Finding the share of Sn replaced by Ti that gives SiSnS4 (P-4m2) a chosen density

In this example, the question is at which share of Sn replaced by Ti the density of SiSnS4 (P-4m2) reaches 3.308 g/cm³, within 0.040 g/cm³. To answer it, we run calculations with LDA in CP2K. For this question, the allowed settings are 0, 25, 50, 75 and 100 %. A run at any other setting is not possible.

As a first run, we take 100 %. This gives 2.748 g/cm³. With the first run at the end of the range and its value too low, the settings on one side are all that is left. The run with 50 % gives 3.148 g/cm³.

From the last two runs, a linear estimate puts the target at roughly 30 %. We take 25 %, the nearest available setting, and obtain 3.324 g/cm³. We are now within the tolerance, which ends the search after three runs.